# Setting the minimum direct gap of ZrSi4GeN8 (Pm) by strain along [001] under uniaxial stress

The aim is to find the strain along [001] under uniaxial stress at which ZrSi4GeN8 (Pm) has a minimum direct gap of 2.568 eV to within 0.008 eV, using PBE in VASP 6.6.1. The settings open to us are limited to 0, +1, +2 and +3 %.

The run at 0 % comes out at 2.609 eV. Starting from an extreme setting gave a value above the target. That leaves only the settings on one side, and +2 % comes next, at 2.511 eV. Linearly, the target should lie near +0.8 %. The closest setting available is +1 %, and it gives 2.563 eV. Close enough to 2.568 eV, so the search is complete.